# Target minimum direct gap within a set of crystals that contain calcium

The aim is to find which of 9 crystals that contain calcium has a minimum direct gap of 2.63 eV, to within 0.10 eV. The minimum direct gap is calculated for one candidate at a time with revPBE in FLEUR. Prior to these calculations, all structures had been relaxed using PBE.

The mean atomic mass is already known for every candidate and is listed below.

| candidate | mean atomic mass (u) |
|---|---|
| CaGaGeH (P3m1) | 46 |
| CaZrO3 (cubic perovskite) | 36 |
| CaSe (rock salt) | 60 |
| CaO (rock salt) | 28 |
| CaCdF4 (P4/mmm) | 38 |
| CaTe (rock salt) | 84 |
| CaF2 (fluorite) | 26 |
| CaClF (P4/nmm) | 32 |
| CaS (rock salt) | 36 |

In earlier work on crystals that contain calcium, those with a higher mean atomic mass were mostly found to have a smaller minimum direct gap. Candidates are picked with this in mind.

The search starts with CaF2, which gives 7.67 eV. With the value above the target, a candidate with a higher mean atomic mass is needed, and CaTe (84 u) gives 2.70 eV. This meets the target of 2.63 eV to within tolerance, and the search among the crystals ends.